The target is an effective hole mass of 0.32 mₑ, within 0.04 mₑ. The candidates are 14 crystals of two elements. Each run uses HSE06 in VASP 6.6.1 on one candidate. Earlier calculations give the minimum direct gap for every candidate. They are listed below.

```
candidate,minimum direct gap (eV)
AlN (wurtzite),5.637
MgSe (zinc blende),3.638
CaSe (CsCl type),1.573
CaO (rock salt),5.741
GeS2 (P4_12_12),3.462
MgS (wurtzite),4.530
ZrO2 (rutile),5.284
Mg2C3 (Pnnm),3.546
GeTe (R3m),1.011
Ta2O5 (C2/m),4.890
Al2O3 (R-3c),8.153
Au2Se (Pn-3m),2.737
Cu3P (ReO3 type),1.446
HfSe2 (P4_2/nmc),0.896
```

Among crystals of two elements, a larger minimum direct gap mostly goes with a larger effective hole mass. The search uses this to pick candidates. The search starts with Mg2C3. The result is 1.17 mₑ. The result is too high. So the search turns to a smaller minimum direct gap. The choice is HfSe2, at 0.896 eV. Its result is 0.31 mₑ. The tolerance is met. The search ends after two runs.